Search over pressure for a target lattice parameter c in FeCo2Ni3 (C2/m)

At which pressure does the lattice parameter c of FeCo2Ni3 (C2/m) come to 4.917 Å, within 0.006 Å? We answer this with PBEsol runs in the unnamed code. The setup allows runs at 0, 5, 10 and 20 GPa and at no other settings.

We begin with 0 GPa, which yields 4.951 Å. The current value is too high. Because pressure usually shortens the lattice parameters, the search continues with 5 GPa and gets 4.915 Å.

This is within the tolerance, so the search stops here. An interpolation between the runs puts an exact 4.917 Å near 4.72 GPa.